**Which of the crystals of space group Fmm2 has the wanted density**

Here are 11 crystals of space group Fmm2. We want one whose density comes to 11.920 g/cm³, within 0.300 g/cm³. Candidates are calculated one after another with HSE06 in the unnamed code.

We already know the mean atomic mass of all candidates. Here it is:

| candidate | mean atomic mass (u) |
|---|---|
| Al6Ag2AsP3Te4 | 66 |
| HfTa3Si2 | 130 |
| Co2SnPb3 | 143 |
| ZrTa3Si2 | 115 |
| ZnAg2GeSe2S2 | 72 |
| Ta3NbSi2 | 115 |
| MgCu2SiSe2S2 | 50 |
| TiTa3Si2 | 108 |
| Zr3WSi2 | 86 |
| Si3Ge4SnC8 | 37 |
| ZrHfTa2Si2 | 115 |

Past calculations on crystals of space group Fmm2 point to a trend. A higher mean atomic mass mostly comes with a higher density. This guides the choice of candidates. Starting with TiTa3Si2, we get 11.335 g/cm³. The result is too low. The next pick is ZrTa3Si2, with a higher mean atomic mass of 115 u. It returns 11.457 g/cm³. A linear estimate from the last two results points to a mean atomic mass near 142 u. The closest remaining candidate is Co2SnPb3, with 143 u. Its result is 12.067 g/cm³. That makes this crystal the answer. It took three runs to find it.